# The defect formation energy across sodium vacancies and the search for a target value

Using PET-MAD-S 1.6 in UPET 0.3.1, we calculate the defect formation energy of 8 sodium vacancies one by one until one reaches 0.54 eV within 0.06 eV. From earlier calculations, the outward shift of the neighbours of each candidate is known:

| candidate | crystal structure | defect | mean outward shift of neighbours (Å) |
|---|---|---|---|
| Na2Li4InSb | R-3m | Na vacancy, cell of 31 atoms | −0.15 |
| NaCuAs | P6_3/mmc | Na vacancy, cell of 23 atoms | 0.00 |
| NaAu2 | cubic Laves | Na vacancy, cell of 23 atoms | −0.04 |
| Na2Cd3S4 | P-43m | Na vacancy (site 1 of 2), cell of 35 atoms | 0.01 |
| Na2CdSn | P6_3/mmc | Na vacancy, cell of 31 atoms | −0.13 |
| NaAg2 | cubic Laves | Na vacancy, cell of 23 atoms | −0.03 |
| NaCu2 | cubic Laves | Na vacancy, cell of 47 atoms | −0.03 |
| NaCuSe | P4/nmm | Na vacancy, cell of 23 atoms | −0.03 |

The choice follows a trend in earlier results for sodium vacancies: a larger outward shift of the neighbours usually comes with a higher defect formation energy.

Our first calculation, on the Na vacancy in NaAu2, returns 1.45 eV.

Too high. The next candidate, the Na vacancy in Na2CdSn, has a smaller outward shift of the neighbours (−0.13 Å) and yields 0.78 eV.

Since the value lies above the target, we choose a smaller outward shift of the neighbours and calculate the Na vacancy in Na2Li4InSb (−0.15 Å), which gives 0.56 eV.

This crystal is the one the search looks for, so it ends here.